**Which of the antimony-doped crystals has the wanted substitution energy?**

To find which of 15 antimony-doped crystals has a substitution energy of 4.2 eV within 0.3 eV, we run HSE06 calculations in the unnamed code, one candidate at a time. The table below summarizes what earlier calculations give for the change in volume per atom of each candidate.

\begin{tabular}{lrrr}
\hline
candidate & crystal structure & defect & change in volume (\%) \\
\hline
Ga2TeS2 & I4\_1md & Sb-doped, cell of 40 atoms & -0.03 \\
MgSiN2 & Pna2\_1 & Sb-doped, cell of 32 atoms & 3.57 \\
Zr5Ge3 & P6\_3/mcm & Sb-doped, cell of 32 atoms & 1.11 \\
CoSn2 & I4/mcm & Sb-doped, cell of 24 atoms & 0.06 \\
In4CuAg3Te8 & P-4 & Sb-doped, cell of 32 atoms & -0.30 \\
CuAgHgGeTe4 & I-4 & Sb-doped, cell of 32 atoms & 2.12 \\
Zr3Ti3SiGe2 & P-62m & Sb-doped, cell of 54 atoms & 0.72 \\
CoPtO2 & R-3m & Sb-doped, cell of 28 atoms & 5.23 \\
Hf3Si2 & P4/mbm & Sb-doped, cell of 30 atoms & 1.65 \\
WSi2 & I4/mmm & Sb-doped, cell of 48 atoms & 2.41 \\
CaP & P-62m & Sb-doped, cell of 72 atoms & 0.95 \\
Hf5Si3 & P6\_3/mcm & Sb-doped, cell of 32 atoms & 1.48 \\
Mo3Ge & Pm-3n & Sb-doped, cell of 32 atoms & 1.26 \\
TiFe4Si3 & P4/mmm & Sb-doped, cell of 32 atoms & 2.74 \\
TaNO & P2\_1/c & Sb-doped, cell of 48 atoms & 4.39 \\
\hline
\end{tabular}

Earlier work on antimony-doped crystals suggests a helpful rule for them: where the change in volume per atom is larger, the substitution energy is mostly higher as well. This guides the choice. Our first calculation, for Sb-doped CuAgHgGeTe4, yields 0.8 eV. That is too low, so we turn to a crystal with a larger change in volume per atom: Sb-doped MgSiN2, whose change in volume per atom is 3.57 %. It gives 6.9 eV. A straight line through the last two results puts the target at a change in volume per atom of about 2.93 %. Of the remaining candidates, Sb-doped TiFe4Si3 (2.74 %) comes closest, and it gives 4.4 eV. This is the crystal we were looking for, so the search stops here.